## The minimum direct gap of KMgF3 (cubic perovskite) as a function of biaxial strain in the (001) plane

The task is to find the biaxial strain in the (001) plane at which KMgF3 (cubic perovskite) has a minimum direct gap of 7.98 eV, to within 0.02 eV. The calculations use MS2 in GPAW. The choice of settings is limited to -1.6, -0.8, 0, +0.8 and +1.6 %.

At 0 %, the first calculation yields 8.15 eV. Too high, but a single point does not tell the direction. The second run, at -0.8 %, gives 8.24 eV. The last two runs define a line that meets the target near +1.51 %. Running at +1.6 %, the nearest setting, gives 7.97 eV. This meets the target of 7.98 eV within the tolerance, and the search stops.